A target volume per atom among crystals of the Cu3Au type

This part records a search among 9 crystals of the Cu3Au type for a volume per atom of 11.56 Å³, within 0.20 Å³. Each candidate was calculated on its own with LDA in the unnamed code.

For all candidates the mean atomic mass was known beforehand, as listed here.

| candidate | mean atomic mass (u) |
|---|---|
| Pd3Sn | 109.49 |
| In3Ni | 100.79 |
| Ni3Cu | 59.91 |
| NiPt3 | 160.98 |
| GaCu3 | 65.09 |
| MnNi3 | 57.75 |
| MnPt3 | 160.04 |
| CrPd3 | 92.81 |
| GaPt3 | 163.74 |

Earlier results show that, among crystals of the Cu3Au type, a higher mean atomic mass mostly goes with a larger volume per atom. This guided which candidate I tried next.

I started with Ni3Cu, whose volume per atom came out as 10.21 Å³. The result was below the target, so the next run was CrPd3, with its higher mean atomic mass of 92.81 u. It gave 13.64 Å³. A linear estimate from the last two results points to a mean atomic mass of about 72.86 u. Among those left, GaCu3 with 65.09 u comes closest, and its result was 11.57 Å³. That matches the target of 11.56 Å³ within the tolerance, which makes this crystal the one sought. The search took three runs.